The aim is to find the biaxial strain in the (100) plane at which the band gap of Mg2Al3GaO8 (C2/m) reaches 3.832 eV within 0.010 eV. Each run uses PBE in VASP. Only the settings -2.4, -1.6, -0.8 and 0 % are available for calculation.

The search starts at 0 %, which gives 3.797 eV. A value that is too low at the end of the range leaves only one direction open. This was the case for the first run. The next run used −1.6 %. The calculation gave 3.917 eV. A linear estimate from the last two runs places the target near −0.47 %. The run at −0.8 %, the nearest available setting, gives 3.858 eV. The results for −0.8 % and 0 % lie on either side of the target of 3.832 eV. These two settings are neighbours in the available set. Both results miss the tolerance. The nearer one belongs to −0.8 % and equals 3.858 eV. The target would be reached at about −0.46 % on a straight line between them.